PBE calculations in GPAW 26.7.0, one candidate at a time, seek an effective electron mass of 0.281 mₑ (within 0.010 mₑ) among 9 crystals that contain arsenic. For each candidate, the minimum direct gap from earlier calculations is as follows.

| candidate | minimum direct gap (eV) |
|---|---|
| K2CuAs (Cmcm) | 1.132 |
| PbSbAsO6 (P312) | 2.411 |
| Al4SbAs2P (P3m1) | 0.489 |
| AlGa4As5 (Cm) | 0.454 |
| Ga2AsP (P-4m2) | 0.750 |
| CaNbAsO6 (P312) | 2.479 |
| Li6AsP (P-6m2) | 1.982 |
| CaZnAsI (Pmm2) | 1.631 |
| Al2InSbAs2 (I-4m2) | 0.544 |

For crystals that contain arsenic, earlier results link a larger minimum direct gap mostly to a larger effective electron mass. The search uses this to choose candidates.

1. Starting with Al4SbAs2P gives 0.168 mₑ.
2. This is too low, so a crystal with a larger minimum direct gap comes next: K2CuAs, with 1.132 eV. It gives 0.278 mₑ.

With the result inside the tolerance of the target, this crystal is the one sought. The search took two runs.